### Crystals that contain silicon: matching a target minimum direct gap

Among 13 crystals that contain silicon, one with a minimum direct gap of 3.411 eV is sought. The tolerance is 0.200 eV. Candidates are calculated one after the other with r2SCAN in VASP. All structures had first been relaxed with PBE. For all candidates, the mean atomic mass is known in advance. The values follow.

| candidate | structure | mean atomic mass (u) |
|---|---|---|
| ZrSiO4 | Pmc2_1 | 30.55 |
| Si4GeSn | Imm2 | 50.61 |
| TiCdSi2O7 | C2 | 29.86 |
| SiGe | R-3m | 50.36 |
| HfSi2SnO8 | C2 | 40.11 |
| SiPbO4 | I4_1md | 49.88 |
| Ti2Si3C5 | R3m | 24.00 |
| TiSiO4 | R-3m | 23.32 |
| SnSiO4 | C222_1 | 35.13 |
| Si14GeSn | Amm2 | 36.53 |
| Mg2SiSnN4 | I-4 | 31.43 |
| Si2GeSnO8 | C2 | 31.29 |
| ZrSi3O8 | Fmm2 | 25.29 |

Among crystals that contain silicon, a higher mean atomic mass mostly goes with a smaller minimum direct gap. Earlier results show this. The choice of candidate follows from it. A first calculation for Si4GeSn gives 0.508 eV. Too low. The next pick is SnSiO4, whose mean atomic mass is lower, at 35.13 u. The result is 3.526 eV. The match is found. The search ends here, after two runs.